Which of the 11 films with (11-20) faces that contain sulfur reaches an ionisation energy of 4.616 eV, within 0.070 eV? We answer this by calculating candidates one at a time with PBEsol in GPAW 26.7.0. We start from the band gap of each candidate, which earlier calculations provide:

```json
[
  {"candidate": "NaYSO(11-20)", "crystal structure": "P3m1", "film": "8.5 Å", "band gap (eV)": 2.80},
  {"candidate": "Zn2SeS(11-20)", "crystal structure": "P3m1", "film": "7.8 Å", "band gap (eV)": 2.42},
  {"candidate": "Pb3Se2S(11-20)", "crystal structure": "P-3m1", "film": "8.5 Å", "band gap (eV)": 1.06},
  {"candidate": "Sn2PbS3(11-20)", "crystal structure": "P-3m1", "film": "8.2 Å", "band gap (eV)": 0.85},
  {"candidate": "AgBiS2(11-20)", "crystal structure": "R-3m", "film": "8.0 Å", "band gap (eV)": 0.74},
  {"candidate": "Be2CdHgS4(11-20)", "crystal structure": "P3m1", "film": "5.6 Å", "band gap (eV)": 2.07},
  {"candidate": "La2SO2(11-20)", "crystal structure": "P-3m1", "film": "8.0 Å", "band gap (eV)": 2.51},
  {"candidate": "GaCuS2(11-20)", "crystal structure": "P3m1", "film": "3.7 Å", "band gap (eV)": 1.90},
  {"candidate": "Pb2TeS(11-20)", "crystal structure": "P3m1", "film": "4.3 Å", "band gap (eV)": 1.10},
  {"candidate": "ZnS(11-20)", "crystal structure": "P6_3mc", "film": "5.7 Å", "band gap (eV)": 2.69},
  {"candidate": "KBiS2(11-20)", "crystal structure": "R-3m", "film": "6.1 Å", "band gap (eV)": 0.79}
]
```

Within films with (11-20) faces that contain sulfur, earlier results link a larger band gap to a higher ionisation energy in most cases. This relation shapes the choice of candidates.

The first candidate is Sn2PbS3(11-20), and its ionisation energy comes out as 4.453 eV. Too low. We therefore moved to a larger band gap and took Pb3Se2S(11-20), with 1.06 eV. It yields 4.643 eV. That matches the target of 4.616 eV within the tolerance, and the search ends after two runs.